The question is at which pressure the volume per atom of In2SeS (P-6m2) reaches 26.51 Å³, within 0.06 Å³. Calculations with PBE+D3(BJ) in VASP answer it. Values can be obtained at 0, 0.5, 1 and 1.5 GPa, but not in between.

Starting at 0 GPa, the value is 27.76 Å³.

So far the value is too high. It is known that pressure lowers the volume per atom. The search therefore moves to 1 GPa, which gives 26.88 Å³.

By a linear estimate from the last two runs, the target lies at about 1.42 GPa. The next run is at 1.5 GPa, the closest setting. It gives 26.52 Å³.

The result is close enough to the target. The search took three runs.